Using LAMMPS 22 Jul 2025 with rigid-ion Morse, we search for the strain along [001] under uniaxial stress at which the uniaxial stress of Si2GeO6 (C222) comes to 1.91 GPa within 0.20 GPa. The calculations are limited to a fixed set of settings, namely -2, -1, +1 and +2 %.

The search begins at -2 %, with a result of -1.66 GPa. So far the value is too low. Since more stretching needs more tensile stress, the next run moves to the side that this points to, with +1 %, and gives 0.89 GPa. A straight line through the last two runs reaches the target at about +2.2 %. The nearest available setting is +2 %, which gives 1.84 GPa. Since this lies within the tolerance, no further runs are needed.